# Screening crystals that contain indium by minimum optical phonon frequency

Question: which of 9 crystals that contain indium has a minimum optical phonon frequency of 56.71 cm⁻¹, within 1.00 cm⁻¹? We calculate the minimum optical phonon frequency with GFN1-xTB in tblite 0.8.0, one candidate at a time. Earlier calculations give the bulk modulus for each candidate, as follows.

| candidate | bulk modulus (GPa) |
|---|---|
| Ga2In5As3P4 (R3m) | 63 |
| In6AsP5 (Pm) | 65 |
| In3AsP2 (P-4m2) | 63 |
| Al3In2P5 (Imm2) | 70 |
| Al2In3P5 (I-4m2) | 70 |
| Al5InAs3P3 (Cm) | 66 |
| Al3In2AsP4 (R3m) | 67 |
| GaIn5BiP5 (Pmm2) | 62 |
| Ga3InSbAs3 (Cm) | 59 |

Earlier results on crystals that contain indium link the two properties. Where the bulk modulus is higher, the minimum optical phonon frequency is mostly higher as well, and this guides which candidate to try.

1. Al5InAs3P3 first. Its minimum optical phonon frequency is 18.55 cm⁻¹.
2. Below target. Next is Al3In2P5, with a higher bulk modulus of 70 GPa. Result: 56.95 cm⁻¹.

So this is the crystal we were looking for.